**Tuning the volume per atom of ZrHf (WC type) by pressure**

The target was a volume per atom of 20.849 Å³ for ZrHf (WC type), with a tolerance of 0.060 Å³, and the setting to find was the pressure. All runs used PET-OMAD-S in UPET. Only the settings 0, 1.5, 3, 4.5 and 6 GPa were available for runs, so I could not check anything in between.

I started at 0 GPa, which gave 22.071 Å³. With the result too high, I used the fact that pressure lowers the volume per atom to pick the side of the next step. 3 GPa gave 21.401 Å³. From a linear estimate based on the last two runs, the target lay at about 5.5 GPa. I used 6 GPa, the nearest setting available, and got 20.811 Å³. With that run inside the tolerance, the search was complete after three runs.